# The share of W replaced by Mo at which WSiGe (I4mm) attains a specified density

This brief records a search for the share of W replaced by Mo that brings the density of WSiGe (I4mm) to 9.307 g/cm³, to within 0.200 g/cm³, using PET-OMat-S as implemented in UPET. The admissible settings are limited to 0, 25, 50, 75 and 100 %.

A first calculation is made at 75 %, with the result 8.363 g/cm³.
The first value lies below the target. To determine which way to proceed, a second calculation is made at 100 %, giving 7.535 g/cm³.
On a linear estimate from the last two runs, about 46 % is required. The run at 50 %, closest to this, gives 9.189 g/cm³.
This lies within the tolerance, and the search ends here.